## The pressure required for a target lattice parameter a in WMo3Te8 (Pm)

At which pressure does WMo3Te8 (Pm) attain a lattice parameter a of 6.186 Å, to within 0.006 Å? This was determined from PBE+D3(BJ) calculations performed with VASP 6.6.1. Calculations are available only at the following settings: 0, 2, 4 and 8 GPa.

The first run, at 0 GPa, gives 6.314 Å. Because pressure usually shortens the lattice parameters, a value that is too high indicates on which side the target lies. The next run was therefore made at 4 GPa and yielded 6.251 Å. The straight line through the last two points meets the target at roughly 8.1 GPa. We therefore ran 8 GPa, the nearest available setting, and obtained 6.190 Å. The target is thus met at 8 GPa, where the calculation gives 6.190 Å.